We searched 11 bismuth-doped crystals for one with a substitution energy of 3.067 eV (within 0.100 eV). Candidates were calculated one after another with LDA in CP2K. Values of change in volume per atom for all candidates were available from earlier calculations:

| candidate | crystal structure | defect | change in volume (%) |
|---|---|---|---|
| MgSc2Se4 | I4_1/amd | Bi-doped, cell of 28 atoms | 2.517 |
| GaS | R-3m | Bi-doped, cell of 52 atoms | 1.807 |
| SnO2 | I4_1/amd | Bi-doped, cell of 30 atoms | 3.120 |
| MgPb2 | P-6m2 | Bi-doped, cell of 24 atoms | 0.480 |
| ZnPbS2 | R-3m | Bi-doped, −4.5% biaxial strain in the (0001) plane, cell of 32 atoms | -0.580 |
| Y2CdS4 | spinel | Bi-doped, cell of 28 atoms | 1.973 |
| GeSb2Te3S | R3m | Bi-doped, cell of 28 atoms | 0.478 |
| SiGe | zinc blende | Bi-doped, cell of 32 atoms | 2.237 |
| Sn2TeS | R-3m | Bi-doped, cell of 28 atoms | 0.523 |
| Sn3TeSe2 | P-3m1 | Bi-doped, cell of 24 atoms | -0.257 |
| ZrMo3Te8 | Pm | Bi-doped, cell of 24 atoms | 0.478 |

Earlier results for bismuth-doped crystals showed that those with a larger change in volume per atom mostly have a higher substitution energy. This guided the choice of candidates. For Bi-doped SiGe, the first candidate, the result was 1.355 eV. This was too low, so a crystal with a larger change in volume per atom came next: Bi-doped SnO2, whose change in volume per atom is 3.120 %. It gave 3.163 eV. That matched the target of 3.067 eV, and no further crystals were checked.